Tuning the mean nearest-neighbour distance of Ti3CN2 (P2_1/m) by biaxial strain in the (001) plane

At what biaxial strain in the (001) plane would the mean nearest-neighbour distance of Ti3CN2 (P2_1/m) reach 2.0996 Å, within 0.0010 Å? Calculations with PET-OMat-S in UPET were used to find out. Only a fixed set of settings was available for the simulations: -3, -2, -1 and 0 %.

Starting at 0 %, the calculation returned 2.1249 Å. With the current value too high, the search drew on a basic fact: stretching a crystal usually moves its atoms apart. Following it, the next run was made at -2 % and gave 2.1077 Å. The last two runs, joined by a straight line, pointed to roughly -2.9 %. At -3 %, the closest setting on offer, the result was 2.0993 Å. The value was within the tolerance of the target, which ended the search after three runs.

For reference, the runs appear below in the sequence in which they were performed.

| strain (%) | mean nearest-neighbour distance (Å) |
|---|---|
| 0 | 2.1249 |
| -2 | 2.1077 |
| -3 | 2.0993 |